Target minimum direct gap: a search among elemental crystals

The aim is to find, among 10 elemental crystals, one with a minimum direct gap of 1.334 eV within 0.200 eV. Candidates are calculated one by one using rev-vdW-DF2 in Quantum ESPRESSO.

Each candidate's mean nearest-neighbour distance has already been calculated. The values are summarised in the table below.

```
candidate     mean nearest-neighbour distance (Å)
N (R-3c)                                     1.11
S (C222_1)                                   1.98
N (P6_3/mmc)                                 1.11
Se (R-3)                                     2.43
Br (Cmce)                                    2.42
S (Pnnm)                                     2.08
S (P3_221)                                   2.09
N (P4_2/mnm)                                 1.11
Cl (Cmce)                                    2.05
C (diamond)                                  1.55
```

For elemental crystals, earlier calculations indicate that a smaller minimum direct gap mostly accompanies a larger mean nearest-neighbour distance. The candidates are ranked accordingly. First, S (Pnnm) is calculated, giving 2.075 eV. The result lies above the target. We therefore move to a larger mean nearest-neighbour distance and try S (P3_221) (2.09 Å), which gives 1.827 eV. As the value exceeds the target, a crystal with a larger mean nearest-neighbour distance is chosen next. This is Br, at 2.42 Å, and the result is 1.293 eV. With this result inside the tolerance, the crystal sought has been found.